The task is to find a crystal with a change in volume per atom of -0.50 %, within 0.10 %, among 15 gallium-doped crystals. Calculations run one by one with PET-OMat-S in UPET. The distance to the site's neighbours of each candidate is known from earlier calculations. The table below lists them.

| candidate | crystal structure | defect | mean distance to neighbours (Å) |
|---|---|---|---|
| HfSiN2O | P2_1 | Ga-doped, cell of 30 atoms | 1.899 |
| Al2O3 | C2/m | Ga-doped, cell of 30 atoms | 1.854 |
| Si3Ge2 | Imm2 | Ga-doped, cell of 30 atoms | 2.429 |
| TiSnO4 | I-4m2 | Ga-doped, cell of 30 atoms | 2.090 |
| Mg2HfSiO6 | R3 | Ga-doped, cell of 40 atoms | 2.039 |
| TaGe2 | P6_222 | Ga-doped, cell of 27 atoms | 2.810 |
| SiC | zinc blende | Ga-doped, cell of 32 atoms | 2.020 |
| Fe2CoNi2 | I4/mmm | Ga-doped, cell of 25 atoms | 2.543 |
| Ni3TeO6 | R3 | Ga-doped, cell of 40 atoms | 2.053 |
| Cd4HgTe5 | R3m | Ga-doped, cell of 30 atoms | 2.735 |
| Y2Si2O7 | C2/m | Ga-doped, cell of 33 atoms | 1.834 |
| YMgAg | P-62m | Ga-doped, cell of 27 atoms | 3.018 |
| AlAgTe2 | I-42d | Ga-doped, cell of 32 atoms | 2.679 |
| MnSiN2 | Pna2_1 | Ga-doped, cell of 32 atoms | 1.949 |
| SiS2 | I-42d | Ga-doped, cell of 24 atoms | 2.295 |

The search relies on earlier results for gallium-doped crystals. In these, the change in volume per atom is mostly smaller where the distance to the site's neighbours is larger.

First: Ga-doped Y2Si2O7. Result: 2.25 %.

Too high. So the next pick has a larger distance to the site's neighbours. Ga-doped Cd4HgTe5, with 2.735 Å, gives -0.48 %.

This crystal fits. The search is complete after two runs.